Goal: a Fermi velocity of 2.70 ×10⁵ m/s, within 0.30 ×10⁵ m/s, among 9 crystals of space group I4/mmm. The Fermi velocity comes from AM05 calculations in Elk, one candidate at a time. All structures had first been relaxed using r2SCAN.

Here is the mean atomic mass of each candidate, known beforehand.

| candidate | mean atomic mass (u) |
|---|---|
| Sn | 119 |
| VSi2 | 36 |
| V2Ga | 57 |
| ScCu2 | 57 |
| V2Al | 43 |
| CdCu2 | 80 |
| V2In | 72 |
| V2Sn | 74 |
| GaCu2 | 66 |

Among crystals of space group I4/mmm, the mean atomic mass and the Fermi velocity have mostly risen together in earlier results: where the mean atomic mass is higher, the Fermi velocity is usually higher. The search uses this as a guide.

First candidate: ScCu2, with a Fermi velocity of 4.93 ×10⁵ m/s. Above target. The next choice is V2Al, with a lower mean atomic mass of 43 u, giving 2.75 ×10⁵ m/s. The search is complete after two runs, since this crystal is the one that was looked for.